This page records a search among 14 films that contain selenium for an electron affinity of 2.19 eV (tolerance 0.09 eV). Calculations were done one by one with HSE06@PBE in GPAW 26.7.0. Structure relaxation was done earlier with PBE, and I kept those structures here.

The table below gives the band gap of each candidate, taken from earlier calculations.

| candidate | crystal structure | film | band gap (eV) |
|---|---|---|---|
| MgCdSe2(10-10) | P6_3mc | 3.7 Å | 3.06 |
| Ge2Sn2Te3Se(010) | Cm | 8.6 Å | 1.03 |
| GeSn2Te2Se(010) | P2_1/m | 6.5 Å | 0.95 |
| Zn3Be3Se2S4(010) | Cm | 11.2 Å | 3.86 |
| CdPbTeSe(11-20) | R3m | 8.7 Å | 2.25 |
| Cd4Te3Se(010) | Cm | 4.6 Å | 2.83 |
| Y2Si2SeO6(110) | – | 11 Å, Se at the surface | 5.03 |
| MgSe(110) | rock salt | 7.8 Å | 2.18 |
| BaSe(110) | rock salt | 4.7 Å | 3.24 |
| Ge2SnTeSe2(11-20) | P3m1 | 8.3 Å | 1.17 |
| KNaSe(100) | Pnma | 8.1 Å | 2.47 |
| ZnSe(110) | zinc blende | 14.2 Å | 2.53 |
| Y2Se2S(11-20) | P-6m2 | 4.4 Å | 2.04 |
| Zn2SeS(010) | Pmc2_1 | 13.7 Å | 2.64 |

I chose the next candidate using a trend from earlier results for films that contain selenium: where the band gap is larger, the electron affinity is mostly smaller.

1. The search starts at MgSe(110), whose electron affinity is 3.57 eV.
2. Since the result is above the target, I picked Zn3Be3Se2S4(010), with a larger band gap of 3.86 eV. Its result is 2.96 eV.
3. That is too high, so next is a crystal with a larger band gap: Y2Si2SeO6(110), with 5.03 eV. It gives 2.18 eV.

This crystal fits the target within the tolerance, and I stopped the search after three runs.